**Finding the biaxial strain in the (001) plane at which TiFe2Sn (Heusler) reaches a target strain normal to the plane**

Using CP2K 2026.2 with PBEsol, we search for the biaxial strain in the (001) plane that gives TiFe2Sn (Heusler) a strain normal to the plane of -0.367 %, accepting any result within 0.070 % of this value. Runs are available at -1, -0.5, +0.5 and +1 % and at no other setting.

A first calculation at +1 % gives a value of -0.698 %. As the current result is too low and a crystal that is stretched in a plane usually gets thinner across it, the search continues on the side this indicates, with +0.5 %. That run gives -0.357 %. That is close enough to the target, so the search stops at this point, having taken two runs. Interpolation between the results places the exact value of -0.367 % at about +0.515 %.